## Selecting a crystal by its density from among crystals that contain nickel

Calculations with MACE-MPA-0 in MACE are used to identify which of 10 crystals that contain nickel has a density of 5.59 g/cm³, to within 0.20 g/cm³. They are done one candidate at a time.

The following table gives the known mean atomic mass of every candidate.

```
candidate	structure	mean atomic mass (u)
Co4Ni4CN	P4/mmm	49.7
Lu2NiSiS6	P4/mmm	62.9
MnFe3NiPt	P4mm	79.4
NiPd3Si2Ge2	Pm	72.4
MnAl2Ni	P4/mmm	41.9
NiAg2Hg	C2/m	118.8
NiCuRu	Imm2	74.4
Ni2AgTe4	spinel	105.1
TiNi2Ag	Heusler	68.3
InNi2Ag	P-6m2	85.0
```

For crystals that contain nickel, earlier results indicate that a higher mean atomic mass mostly goes with a higher density, and the choice of candidates is guided by this.

The search opens with NiPd3Si2Ge2. Its density is 8.08 g/cm³.

Since the value lies above the target, Co4Ni4CN follows, with its lower mean atomic mass of 49.7 u. It yields 8.11 g/cm³.

The calculation for Co4Ni4CN does not follow the rule of thumb, since it moved away from the target. The mean atomic mass alone is therefore not decisive, and the search continues. Since the value lies above the target, MnAl2Ni follows, with its lower mean atomic mass of 41.9 u. It yields 5.50 g/cm³.

The search ends with MnAl2Ni: its value of 5.50 g/cm³ meets the target, after three runs in total.